Target: a density of states at the Fermi level of 1.215 states/eV per atom, within 0.020 states/eV per atom. Candidates: 11 crystals that contain tellurium. Method: LDA in CP2K 2026.2, one candidate per run. From earlier calculations, the candidates have the following mean nearest-neighbour distances:

```
candidate   structure  mean nearest-neighbour distance (Å)
Ga2Te2S           R3m                               2.6127
CdGeTe2        I4/mcm                               2.8636
ScSbTe2S          R3m                               2.7857
Sc4Te3Se3          Cm                               2.7502
FeTe2        P6_3/mmc                               2.5940
Ti2TeSe3         P3m1                               2.5690
In2Te2S           R3m                               2.7851
FeTe2           P-3m1                               2.5548
Ga4Te3Se3          Cm                               2.6040
TiSiTe2          Pmm2                               2.6697
InBiSb2Te6        R3m                               3.0081
```

For crystals that contain tellurium, earlier results show mean nearest-neighbour distance and density of states at the Fermi level mostly moving in opposite directions. A larger mean nearest-neighbour distance therefore points to a lower density of states at the Fermi level. The first run, on InBiSb2Te6, yields 0.028 states/eV per atom. Since the result lies below the target, FeTe2 (P-3m1) comes next, with a smaller mean nearest-neighbour distance of 2.5548 Å. Its value is 1.223 states/eV per atom. This crystal fits the target, and no further candidates are needed.